At which strain along [110] under uniaxial stress does the band gap of LaLuAl2O6 (I-42m) reach 3.81 eV, within 0.01 eV? This is answered by calculations with PBE in VASP. Within this protocol, a run can be made at each of -2, -1, 0, +1 and +2 %, and at no setting outside this list.

We begin at 0 %, which yields 3.91 eV. The result exceeds the target. With only one run the direction is unclear, so +2 % is tried as a second point and gives 3.96 eV. This went the wrong way. A run on the opposite side, at -2 %, gives 3.81 eV. The result lies close enough to the target of 3.81 eV, and the search stops after three runs.